## Search over biaxial strain in the (001) plane for the target density of Si3Sn2 (Cm)

The aim here is to find the biaxial strain in the (001) plane at which Si3Sn2 (Cm) has a density of 4.060 g/cm³, to within 0.005 g/cm³. The runs were done with SevenNet-0 in SevenNet. Bear in mind that we can only look at -1, 0, +1 and +2 %, since those are the settings for which runs can be done here.

At 0 %, the starting point, the result is 4.130 g/cm³. The value so far is too high. Since stretching a crystal usually lowers its density, the next setting to try is +2 %, which gives 4.063 g/cm³. The search is finished: the result lies within the tolerance, reached in two runs.